Using LDA in CP2K, I look for the share of Al replaced by Ga at which the lattice parameter a of AlIn3N4 (P3m1) equals 3.404 Å, within 0.001 Å. You can choose among 0, 33.3, 66.7 and 100 %, since these are the settings at which runs can be done.

The first calculation is at 66.7 %. It gives 3.420 Å. Since the result is too high and one run shows no direction, I add a run at 33.3 %. It gives 3.412 Å.

The last step went the right way but not far enough, so I go further, to 0 %. This gives 3.404 Å. That is close enough to 3.404 Å, and the search ends.